Finding the pressure that gives ZrHf (Cmmm) a set lattice parameter c

Goal: a lattice parameter c of 5.249 Å ± 0.004 Å for ZrHf (Cmmm), by varying the pressure. Calculations: PBE, VASP. Only the settings 0, 1.5, 3 and 4.5 GPa are available for runs.

At 0 GPa: 5.325 Å. The value is too high. Since pressure usually shortens the lattice parameters, the next setting is 3 GPa, which gives 5.272 Å. Drawing a straight line through the last two results gives roughly 4.3 GPa. The closest setting, 4.5 GPa, yields 5.248 Å. This matches 5.249 Å within the tolerance. The search ends after three runs.